Target: a band gap of 4.81 eV for CsI (rock salt), within 0.02 eV, reached by adjusting the biaxial strain in the (001) plane. Each run is an HSE06@PBE calculation in GPAW 26.7.0. The geometries used here come from an earlier relaxation with PBEsol. Runs are restricted to the settings -3, -1.5, 0, +1.5 and +3 %.

At +1.5 %, the first result is 4.86 eV.

The value is too high, and the direction to go is not yet clear. A second run at 0 % gives 4.93 eV.

A linear estimate from the last two runs puts the target near +2.6 %. The closest setting available is +3 %, which gives 4.78 eV.

The search ends without a match. Between +1.5 % and +3 %, which are adjacent settings, the target of 4.81 eV is crossed, but neither result is within the tolerance. Closest: +3 %, giving 4.78 eV. By linear interpolation, the target would be reached at about +2.4 %.